Among 15 crystals that contain silicon, which one reaches a minimum direct gap of 2.09 eV, to within 0.20 eV? Candidates are calculated one by one with BLYP in VASP. All structures had first been relaxed using PBE. The candidates and their known mean atomic masses are:

| candidate | mean atomic mass (u) |
|---|---|
| Si3N4 (P6_3/m) | 20.04 |
| Si3Ge3N8 (P-6) | 29.59 |
| Si3N4 (Fd-3m) | 20.04 |
| Si3Ge (Imm2) | 39.22 |
| Ti3Si3N8 (P-6) | 24.28 |
| Hf4SiGeSn2O16 (Pmmm) | 54.50 |
| SiO2 (P3_121) | 20.03 |
| Si2Ge (C2/c) | 42.93 |
| SiGeN2O (Cm) | 28.95 |
| SiGe (Cm) | 50.36 |
| FeSi (P2_13) | 41.97 |
| Si3N4 (I-43d) | 20.04 |
| ZrSi2N4 (Pm) | 29.06 |
| CrSi2 (P6_222) | 36.06 |
| Hf3Si3N8 (P-6) | 52.27 |

For crystals that contain silicon, earlier results suggest that a higher mean atomic mass mostly goes with a smaller minimum direct gap, and the choice of candidates follows this.

The calculation for Hf3Si3N8, the first candidate, gives 2.39 eV. Too high, so I pick Hf4SiGeSn2O16, whose mean atomic mass is higher at 54.50 u. Its result is 1.95 eV. So this is the crystal that fits the target of 2.09 eV. The search ends after two runs.